**TaMo3As4 (P-6m2): density against strain along [0001] under uniaxial stress**

Calculations with PET-MAD-S 1.6 in UPET are used to find a suitable strain along [0001] under uniaxial stress for TaMo3As4 (P-6m2). The target is a density of 9.700 g/cm³. The tolerance is 0.006 g/cm³. Only the settings -1, 0, +1 and +2 % are available for runs.

Run one uses 0 %. It yields 9.667 g/cm³.

The current value is too low. It is known that stretching a crystal usually lowers its density. The search therefore moves to -1 %, which gives 9.703 g/cm³. This meets the tolerance. The workflow ends the search.